Which strain along [11-20] under uniaxial stress brings the density of Ti4AlN3 (P6_3/mmc) to 4.727 g/cm³, give or take 0.007 g/cm³? The answer comes from PET-MAD-S 1.6 calculations in UPET 0.3.1. Results are available for -2.4, -1.2, 0, +1.2 and +2.4 %, and nowhere in between.

Starting at +1.2 % gives a value of 4.755 g/cm³. So far the result is too high, and stretching a crystal usually lowers its density. This points to +2.4 % as the next setting. It gives 4.723 g/cm³. Since this lies within the tolerance of the target, no further runs are needed.